At which share of Li replaced by Na does the lattice parameter a of Li2Se (antifluorite) reach 6.797 Å, within 0.030 Å? This is determined here through PBEsol calculations in VASP. Calculations are available only at the following settings: 0, 12.5, 50, 87.5 and 100 %.

The first run, at 0 %, gives 5.947 Å. An extreme setting was used for the first run, and the resulting value fell short of the target. The remaining settings all lie on one side of it. Of these, 50 % came next and gave 6.426 Å. A linear estimate from the last two results places the target near 89 %. At 87.5 %, the closest setting available, the value is 6.692 Å. Because the previous step fell short, the search proceeds further, to 100 %. The value obtained is 6.778 Å. The value is sufficiently close to the target of 6.797 Å, and the search is complete after four runs.